Finding the pressure that gives ZrAl4C4 (P-3m1) a chosen volume per atom

Using the unnamed code with PBE, we search for the pressure at which the volume per atom of ZrAl4C4 (P-3m1) equals 11.950 Å³ to within 0.050 Å³. Calculations can be run only at the settings 0, 4, 8, 12 and 16 GPa.

Our starting point is 4 GPa. There the result is 11.684 Å³. We know that pressure lowers the volume per atom. With the current value too low, this points to 0 GPa as the next setting, and the run there gives 11.945 Å³. This value is close enough to the target, so the search is finished.